With PBE+SOC in VASP 6.6.1, 11 crystals that contain selenium are calculated one at a time until a minimum direct gap within 0.080 eV of 0.918 eV is found. The structures used here come from an earlier relaxation carried out with PBEsol. Already available for all candidates is the mean atomic mass, tabulated below.

```
candidate   structure  mean atomic mass (u)
Be4HgSe4S        Imm2                 58.46
Sn2Pb2SeS3         Cm                103.37
HgSe           P3_121                139.78
Be4CdSe4S        Imm2                 49.64
ZnSe         wurtzite                 72.18
Cd2Sn2SeS3         Cm                 79.67
CaPb3Se2S2       R-3m                110.47
Sn2PbSe2S       P-3m1                105.77
Sr4SeS3         Pm-3m                 65.70
BaPb3Se2S2       R-3m                122.62
MgBe4Se4S        Imm2                 40.83
```

Among crystals that contain selenium, earlier calculations indicate that a higher mean atomic mass usually goes with a smaller minimum direct gap, and the search is guided accordingly. The calculation of Sn2PbSe2S, as first candidate, yields 0.282 eV. The result falls short of the target. The next candidate therefore has a lower mean atomic mass: Cd2Sn2SeS3 (79.67 u), which gives 0.590 eV. The last two results, taken on a straight line, point to a mean atomic mass of about 51.88 u. The next candidate is therefore Be4CdSe4S (49.64 u), giving 2.335 eV. Linear estimate from the last two results: a mean atomic mass of about 74.03 u. The closest candidate left is ZnSe, at 72.18 u, which gives 1.287 eV. No crystal was found to meet the target of 0.918 eV. According to the rule governing the search and the values obtained so far, the required mean atomic mass lies between 72.18 u and 79.67 u, and none of the untried candidates lies within that span. Closest recorded value: 0.590 eV, for Cd2Sn2SeS3.